**Ti2NbN3 (Immm): in-plane stress against biaxial strain in the (100) plane**

Aim: find the biaxial strain in the (100) plane at which Ti2NbN3 (Immm) has an in-plane stress of −4.518 GPa, within 1.000 GPa, using PET-MAD-S 1.6 in UPET. The only available settings are -2, -1, +1 and +2 %.

The first run, at +1 %, gives 4.800 GPa. Because more stretching needs more tensile stress, a value that is too high points to −2 % as the next setting. It gives −10.124 GPa. A straight line through the two latest runs hits the target at about −0.9 %. At −1 %, the nearest available setting, the result is −4.806 GPa. This meets the target of −4.518 GPa within tolerance, and no further runs are needed.